The question here is at which biaxial strain in the (001) plane the strain normal to the plane of PdSe (P4_2/m) comes to 3.14 %, to within 0.30 %. Calculations with PBE in VASP are used to find it. The settings open to us are limited to -3, -1.5, +1.5 and +3 %, so only these can be considered.

A first run at -1.5 % gives a value of 1.56 %. We know that a crystal that is stretched in a plane usually gets thinner across it. With the current value too low, this points to -3 % as the next setting, and the run there gives 3.20 %. With this, the target of 3.14 % is met within the tolerance, and we stop. Between the runs, a value of exactly 3.14 % would be expected at roughly -2.95 %.